**Finding the biaxial strain in the (001) plane that gives SnO2 (rutile) a chosen volume per atom**

The question here is which biaxial strain in the (001) plane brings the volume per atom of SnO2 (rutile) to 12.713 Å³, with a tolerance of 0.020 Å³. The runs were done with PBE in VASP. The set of possible settings is limited to 0, +0.75, +1.5 and +2.25 %.

The first run, at 0 %, gives 12.591 Å³. The value so far is too low. Since stretching a crystal usually gives it more volume, the next run uses +1.5 %, which gives 12.846 Å³. A straight line through the two latest results hits the target at about +0.72 %. The closest setting is +0.75 %, with a result of 12.717 Å³. This is within the tolerance, so the search ends here.